# A search of crystals that contain molybdenum for a chosen net spin moment per atom

Which of 10 crystals that contain molybdenum comes to a net spin moment per atom of 0.051 μB, give or take 0.004 μB? To find out, PBE calculations in CP2K 2026.2 are run for one candidate at a time. The geometries are taken from an earlier relaxation carried out with PBE+D3(BJ). Values of the density of states near the Fermi level from earlier calculations are available for all candidates and are shown below.

```
candidate  structure  DOS within 0.2 eV of the Fermi level (states/eV per atom)
VMoSeS3         P3m1                                                        0.3
VMoTe2S2       P-6m2                                                        0.6
ReMoSe2S2       P3m1                                                        0.5
Hf2MoS6         C2/m                                                        0.6
VMoSe4         P-6m2                                                        0.2
VMoS4          P-6m2                                                        0.3
ReMoSe3S        P3m1                                                        0.6
VMoSe2S2        P3m1                                                        0.3
ReMoTeS3        P3m1                                                        0.5
ReMo2S6         P3m1                                                        0.4
```

Earlier results for crystals that contain molybdenum show that those with a higher density of states near the Fermi level mostly have a smaller net spin moment per atom, and this guides the choice of candidates.

The search opens with ReMoSe3S, for which the result is 0.033 μB. As the result is too low, the search moves to a lower density of states near the Fermi level and takes ReMoSe2S2 (0.5 states/eV per atom), which comes out at 0.023 μB. The result for ReMoSe2S2 moved away from the target, against the rule of thumb, so the density of states near the Fermi level is clearly not all that counts. The search continues nonetheless. To bring the result up, a crystal with a lower density of states near the Fermi level is needed, and ReMo2S6, with a density of states near the Fermi level of 0.4 states/eV per atom, gives 0.052 μB. The result lies within the allowed deviation from the target, and this crystal ends the search.